Our task is to find, among 10 crystals of three elements, a crystal whose transverse speed of sound equals 1.056 km/s within 0.100 km/s. Calculations with MACE-MPA-0 in MACE 0.3.16 are carried out for one candidate at a time. The mean nearest-neighbour distance of each candidate is known from earlier calculations and is listed in the following table.

```
candidate          mean nearest-neighbour distance (Å)
Ti2CrN3 (P-3m1)                                   2.08
Na5In3O4 (I4/mmm)                                 2.27
TiVC (P4/nmm)                                     2.03
NbAlO4 (P2_1)                                     1.93
MnFeCo2 (Imm2)                                    2.45
HfGeN2 (P4/mmm)                                   2.25
Si3Ge3N8 (R3)                                     1.78
Sc5GaN6 (P-3m1)                                   2.22
TiVN (P4/nmm)                                     2.00
AlGaAu (P4mm)                                     2.58
```

Earlier results for crystals of three elements show that those with a larger mean nearest-neighbour distance mostly have a lower transverse speed of sound. This guides the choice of the next candidate.

The first candidate is Si3Ge3N8. Its transverse speed of sound comes out as 5.080 km/s. Too high a value calls for a larger mean nearest-neighbour distance. The next candidate is MnFeCo2, at 2.45 Å, and it yields 2.624 km/s. The result exceeds the target. We therefore turn to AlGaAu, whose mean nearest-neighbour distance is larger at 2.58 Å, and obtain 1.114 km/s. This meets the requirement, and the search is complete after three runs.